**Finding the biaxial strain in the (100) plane at which CoCuSi2 (Pmn2_1) reaches the wanted volume per atom**

At what biaxial strain in the (100) plane does the volume per atom of CoCuSi2 (Pmn2_1) come to 12.488 Å³, within 0.008 Å³? The runs below, done with PBE in SIESTA 5.4.2, answer this. Keep in mind that we can run it at -2.25, -1.5, -0.75 and 0 %, and at no other setting.

The first run was at 0 %, with a result of 12.588 Å³. Up to now the value is too high. It is known that stretching a crystal usually gives it more volume. Following that, the search moves on to -1.5 %, where the result is 12.488 Å³. This result is close enough to 12.488 Å³, so no further runs are needed. The search took two runs in total.